I sought the strain along [100] under uniaxial stress at which the transverse strain of MnCoB2 (Pmn2_1) reaches 0.230 % within 0.030 %, using PBEsol calculations in VASP. Calculations can be carried out only at the following settings: -1, -0.5, +0.5 and +1 %.

The first run, at +0.5 %, gave −0.163 %. It is known that a crystal that is stretched in one direction usually shrinks across it. As my value so far was too low, I moved to −1 %, where the calculation gave 0.339 %.

From a linear estimate through the last two points, the target should lie at roughly −0.67 %. I chose −0.5 % as the nearest available setting, which gave 0.170 %. Neither −1 % nor −0.5 % brought the result within the tolerance, although these adjacent settings bracket the target of 0.230 %. The best of the two is −0.5 %, at 0.170 %. By linear interpolation, the target would be met at approximately −0.68 %.

For reference, I give every run in the following table, in the order in which it was performed.

```
strain (%)  transverse strain (%)
0.5                        −0.163
−1                          0.339
−0.5                        0.170
```